**Screening crystals of four elements for a prescribed transverse speed of sound**

A crystal with a transverse speed of sound of 3.372 km/s within 0.070 km/s is sought among 14 crystals of four elements. The calculations, performed one candidate at a time, employ SevenNet-l3i5 in SevenNet.

The candidates and their known mean atomic mass are listed as follows.

```
candidate            mean atomic mass (u)
Ti3Al2Mo3C4 (P3m1)                  44.45
Ca3Al2GaSb (Imm2)                   52.24
TiTaNb2O8 (Pm)                      45.22
ZrVWC2 (R3m)                        70.01
ScVSi2S2 (P4mm)                     36.03
Ta2NbSi9C12 (P31m)                  35.49
YScInN3 (P3m1)                      48.45
AlAgPtIr (P4mm)                    130.54
AlInCu2O4 (P-3m1)                   41.61
Ga4In2As3P3 (Cm)                    68.85
Al2In4As3P3 (P3m1)                  69.24
Nb3SnPb2O9 (P4/mmm)                 63.72
YTaCu8Ag2 (R3m)                     82.83
TiTa2Nb5C4 (P3m1)                   76.86
```

As earlier results for crystals of four elements show, candidates whose mean atomic mass is higher usually have a transverse speed of sound that is lower. The search is steered by this trend.

1. Calculation of the transverse speed of sound of ZrVWC2, the first candidate, gives 3.185 km/s.
2. The result being too low, the search proceeds to Nb3SnPb2O9, whose mean atomic mass of 63.72 u is lower. It returns 2.707 km/s.
3. For Nb3SnPb2O9, the value departed from the target against expectation, so the mean atomic mass alone does not determine the outcome. The search proceeds nonetheless. With the result too low, AlInCu2O4 is selected for its lower mean atomic mass (41.61 u). Its calculated value is 2.900 km/s.
4. The value lies below the target. The next candidate, Ta2NbSi9C12, has a lower mean atomic mass of 35.49 u and gives 4.204 km/s.
5. A linear estimate places the target at a mean atomic mass of about 39.39 u. Among the candidates still available, ScVSi2S2 (36.03 u) lies nearest and returns 3.393 km/s.

This crystal is therefore the one sought, and the search ends after five runs.